# Selection from crystals that contain carbon by density

Among 11 crystals that contain carbon, the aim is a density of 4.0 g/cm³ (tolerance 0.1 g/cm³). Candidates are calculated one by one using LDA in CP2K.

The mean atomic mass of each candidate is already known and listed below.

| candidate | structure | mean atomic mass (u) |
|---|---|---|
| Si2GeC | Cm | 35.20 |
| Si2GeC | P3m1 | 35.20 |
| Ti4Al2CN | P-3m1 | 33.93 |
| TiMoSnC | Pmm2 | 68.63 |
| CO2 | P3_121 | 14.67 |
| MgGaP2C2 | Pmm2 | 30.00 |
| MgZnP2C2 | Pmm2 | 29.28 |
| Sc6GaBiC2 | P4/mmm | 57.25 |
| Si5GeSn3C9 | P31m | 37.63 |
| Si4GeSn2C | Cm | 54.30 |
| CO2 | C2 | 14.67 |

For crystals that contain carbon, a higher density has mostly been found together with a higher mean atomic mass, and the selection relies on this. We start with Si5GeSn3C9, which gives 5.3 g/cm³. Since the value lies above the target, we choose CO2 (P3_121), a crystal with a lower mean atomic mass (14.67 u). It returns 3.5 g/cm³. Too low: the next candidate needs a higher mean atomic mass. MgZnP2C2, at 29.28 u, yields 3.0 g/cm³. MgZnP2C2 departs from the rule of thumb, as its result lies further from the target. Factors beyond mean atomic mass play a role. Since the value lies below the target, we choose Si2GeC (Cm), a crystal with a higher mean atomic mass (35.20 u). It returns 4.0 g/cm³. This is the crystal sought, and the search ends after four runs.